### The pressure at which LaTe (rock salt) attains a prescribed density

For LaTe (rock salt), the pressure is to be found at which the density equals 6.87 g/cm³ within 0.02 g/cm³. To this end, a series of calculations is performed in SIESTA with PBEsol. Runs were possible at 0, 1.5, 3 and 4.5 GPa only, and the discussion below is confined to these settings.

A first run is made at 0 GPa, yielding 6.73 g/cm³.

At 1.5 GPa, the calculation gives 6.88 g/cm³. This setting was selected because the preceding value was too low and because pressure raises the density.

With this result, the target of 6.87 g/cm³ is met within the tolerance, and the search concludes after two runs.